Here it is shown how the share of S replaced by Se can be found at which the band gap of La2S2O (Pnma) equals 1.906 eV to within 0.010 eV. Each run is a calculation with vdW-DF-cx in SIESTA. For the relaxation of the crystal structures, which was done before these calculations, PBEsol had been used. It should be kept in mind that runs are possible at 0, 12.5, 50, 75 and 100 % and at no other settings.

The search is started at 75 %, where 1.774 eV is obtained. This value is too low. From a single run it cannot be told in which direction to go, so a second run is made at 12.5 %. It gives 1.903 eV. The difference from the target, 1.906 eV, is now within the tolerance, so the search can be ended.